**Tuning the mean nearest-neighbour distance of WTeS (R3m) by biaxial strain in the (0001) plane**

At which biaxial strain in the (0001) plane does the mean nearest-neighbour distance of WTeS (R3m) equal 2.5378 Å, within 0.0006 Å? optB88-vdW calculations in VASP 6.6.1 are used to answer this. Runs are available at -1.5, -1, -0.5 and 0 % and at no intermediate or further settings.

A first run at -1.5 % results in 2.5359 Å.

It is known that stretching a crystal usually moves its atoms apart. With the current value too low, this points to -1 % as the next setting. The run gave 2.5390 Å. Neither -1.5 % nor -1 % gives a result within the tolerance, although 2.5378 Å lies between the two, and no setting lies between them. Of the two, -1 % is closer, with 2.5390 Å. A linear estimate puts the target at about -1.19 %.